How the thickness of a film with (100) faces must be set to reach the wanted surface energy in VO2 (rutile)

Which thickness of a film with (100) faces gives VO2 (rutile) a surface energy of 0.703 J/m², within 0.001 J/m²? Runs with PBEsol in Quantum ESPRESSO settle this. Calculations can only be run at the following settings: 4.5, 6.8, 9.1 and 11.3 Å.

At 6.8 Å the result is 0.778 J/m². The result is too high. To find the direction a second run is needed: at 9.1 Å it gives 0.706 J/m².

Not far enough yet. Going on to 11.3 Å gives 0.703 J/m². That is close enough to the target, so we stop here.